Which of the crystals that contain aluminium has the elastic constant C11 we need

I went looking among 12 crystals that contain aluminium for one with an elastic constant C11 of 90 GPa (tolerance 10 GPa), running MACE with MACE-MPA-0 on one candidate after another.

From earlier calculations, the volume per atom of each candidate is already known:

```
candidate       structure  volume per atom (Å³)
AlInCu2O5        P6_3/mmc                 11.62
AlNi3C              Pm-3m                 10.69
Mg2Mn3AlSe8          R-3m                 23.07
AlCuSn2O6              R3                 11.31
Al3Ga5As4P4           R3m                 22.15
Mn2AlGaGe2           P4mm                 14.85
AlGa2Sb3             P3m1                 29.78
Al4CoPt            P4/mmm                 16.07
Al2Ir        antifluorite                 17.02
Nb3AlN4             Pm-3m                 10.69
AlInHgO4              R3m                 12.95
AlGaMo4C2           P-6m2                 13.26
```

From what we already know about crystals that contain aluminium, a lower elastic constant C11 usually comes with a larger volume per atom. That guided the next pick. I began with AlInHgO4 and found an elastic constant C11 of 187 GPa. That was too high. I tried Al2Ir next, with a volume per atom of 17.02 Å³, which is larger, and found 180 GPa. Too high. Next I took Al3Ga5As4P4, whose volume per atom is larger (22.15 Å³), and got 142 GPa. The last two points, on a straight line, suggest a volume per atom of about 29.17 Å³. Among those left, AlGa2Sb3 is nearest with 29.78 Å³. It came out at 91 GPa. That makes this the crystal I was after, matching 90 GPa closely enough.